Crystals of space group R32: selection by formation energy

Search across 14 crystals of space group R32. Target formation energy: -2.3693 eV/atom ± 0.1000 eV/atom. Each candidate is run with LDA in GPAW 26.7.0.

Candidates with their known mean atomic mass:

| candidate | mean atomic mass (u) |
|---|---|
| Ni3Se2 | 66.80 |
| Ni3S2 | 48.04 |
| LaAl2InO6 | 40.37 |
| Au5Pd | 181.88 |
| VW2N3 | 76.77 |
| LaYAl2O6 | 37.78 |
| TaNbH2O6 | 37.19 |
| BaCO3 | 39.47 |
| Zr3Nb3Hg2 | 119.20 |
| Zr3Ti3Hg2 | 102.31 |
| Nb3V3Sn2 | 83.62 |
| LaLuAl2O6 | 46.38 |
| Au5Sn | 183.93 |
| ScGaO3 | 32.54 |

Among crystals of space group R32, earlier results link a higher mean atomic mass to a higher formation energy in most cases. The search uses this to pick the next candidate.

1. Starting point Au5Pd, result -0.0310 eV/atom.
2. The result is above target, so Zr3Ti3Hg2, with a lower mean atomic mass of 102.31 u, is next. It gives -0.2489 eV/atom.
3. Result too high. Next candidate ScGaO3, mean atomic mass 32.54 u, lower than before. Result -3.0126 eV/atom.
4. Linear estimate: mean atomic mass near 48.78 u. Ni3S2, at 48.04 u, is nearest among those left and gives -0.5626 eV/atom.
5. From a linear estimate, the target lies at a mean atomic mass of about 36.61 u. TaNbH2O6 has 37.19 u and yields -2.3539 eV/atom.

This crystal is the one the search was looking for.